### Tuning the pressure of Au (fcc) by biaxial strain in the plane normal to [111]

The aim was to find the biaxial strain in the plane normal to [111] at which the pressure of Au (fcc) came to 1.8 GPa, within 0.2 GPa. The runs used PBEsol in the unnamed plane-wave code. Only a fixed set of settings was available for the simulations: -2.5, -2.08, -1.67, -0.83, -0.42, +0.42, +0.83, +1.25, +1.67, +2.08 and +2.5 %.

The initial run was made at +0.42 % and gave −0.5 GPa. With the current value too low, the search drew on a basic fact: stretching a crystal lowers the pressure in it. Following it, the next run was made at −2.5 % and gave 3.6 GPa. According to a linear estimate from the last two points, the target lay at about −1.22 %. The run at −0.83 %, the nearest setting, gave 1.1 GPa. A straight line through the last two runs reached the target at about −1.30 %. The nearest available setting was −1.67 %, which gave 2.3 GPa. The search ended without a match. Between −1.67 % and −0.83 %, adjacent in the list of settings, the result passed through 1.8 GPa, but neither run was close enough. The nearer result belonged to −1.67 %, at 2.3 GPa. Drawing a straight line between the two suggested the target would be reached at roughly −1.32 %.